The question was which of 11 crystals of space group Immm that contain nitrogen has a density of 5.35 g/cm³, to within 0.10 g/cm³. I calculated the density for one candidate at a time with LDA in SIESTA 5.4.2. The table below lists each candidate together with its mean atomic mass, known beforehand.

```
candidate  mean atomic mass (u)
Sc3Al2N5                   25.9
Al2BN3                     17.8
Ti2MoN3                    39.0
YSc2N3                     36.8
ScAl2N3                    23.5
In3Sb2N                   100.3
Sc2AlN3                    26.5
Sc2InN3                    41.1
ZrNb2CN2                   52.8
Sc4InN5                    36.5
YAl2N3                     30.8
```

Earlier results for crystals of space group Immm that contain nitrogen show that those with a higher mean atomic mass mostly have a higher density, and I used that to guide the choice. Sc3Al2N5 was calculated first and gave a density of 4.37 g/cm³. Being below the target, this pointed towards a higher mean atomic mass, so I took Sc2InN3 next, with a mean atomic mass of 41.1 u, and got 5.98 g/cm³. A linear estimate based on the last two runs points to a mean atomic mass of about 35.2 u, so I took Sc4InN5, whose mean atomic mass of 36.5 u is the nearest remaining. It gave 5.39 g/cm³. So this is the crystal in question, and the search ended after three runs.